# Finding the biaxial strain in the (100) plane that gives NaPdPSe4 (I4/mcm) the wanted mean nearest-neighbour distance

The aim is to locate the biaxial strain in the (100) plane for which NaPdPSe4 (I4/mcm) has a mean nearest-neighbour distance of 2.383 Å, accurate to 0.001 Å, and GPAW 26.7.0 calculations at the PBEsol level serve this purpose. It should be kept in mind that the available settings are limited to -1.5, -1, -0.5 and 0 %.

The opening run is made at 0 % and returns 2.391 Å.

The result so far was too high, and since stretching a crystal usually moves its atoms apart, the next run used −0.5 %, which gave 2.387 Å.

On a linear estimate the target lies at about −1.00 %, and at −1 %, the nearest setting available, one obtains 2.383 Å.

The result is therefore close enough to the target, and the search concluded after three runs.